## Reaching a chosen lattice parameter c in MgZn2O3 (P3m1) by adjusting the pressure

This work finds, by rigid-ion Morse calculations with LAMMPS, the pressure for which the lattice parameter c of MgZn2O3 (P3m1) equals 7.8516 Å to within 0.0050 Å. We considered exclusively the values 0, 2, 4 and 6 GPa.

Initially, at 0 GPa, the value is 7.8894 Å.

The value so far is too high. Since pressure usually shortens the lattice parameters, the next run uses 4 GPa and gives 7.8198 Å.

Next comes 2 GPa, the setting closest to the linear estimate of about 2.2 GPa. It gives 7.8533 Å.

This lies within the tolerance of the target, so the search ends after three runs.